### Finding the biaxial strain in the (111) plane that gives TaMo (CsCl type) the wanted density

We're searching for the biaxial strain in the (111) plane that gives TaMo (CsCl type) a density of 13.53 g/cm³, plus or minus 0.01 g/cm³, by running PBE in VASP at several settings. The set of possible runs is limited to 0, +0.5, +1 and +1.5 %.

Starting at +0.5 %, the result is 13.59 g/cm³. The value so far is too high. We know that stretching a crystal usually lowers its density, so the next setting should lie on the side that corrects this. That points to +1.5 %, which gives 13.46 g/cm³. Using a straight line through the two latest runs, we'd expect the target at about +0.96 %. We run the nearest setting, +1 %, and get 13.53 g/cm³. This result is within the tolerance, which ends the search.

For reference, here is every run in the order it was made.

| strain (%) | density (g/cm³) |
|---|---|
| 0.5 | 13.59 |
| 1.5 | 13.46 |
| 1 | 13.53 |